Finding the thickness of a film with (110) faces that gives PbTe (rock salt) a chosen band gap

Calculations with r2SCAN+rVV10 in VASP seek the thickness of a film with (110) faces at which the band gap of PbTe (rock salt) equals 1.05 eV, within 0.02 eV. Before the calculations, all structures were relaxed with PBEsol. The possible settings are 4.6, 9.1, 13.7 and 18.2 Å. Values between them were not calculated.

The first run, at 13.7 Å, gives 0.95 eV. The value is below the target. The direction is not yet known, so a second run follows at 4.6 Å. The result is 1.29 eV. The runs at 4.6 Å and 13.7 Å enclose the target. The next run, at 9.1 Å, gives 1.06 eV. This is close enough to the target. The search took three runs in all.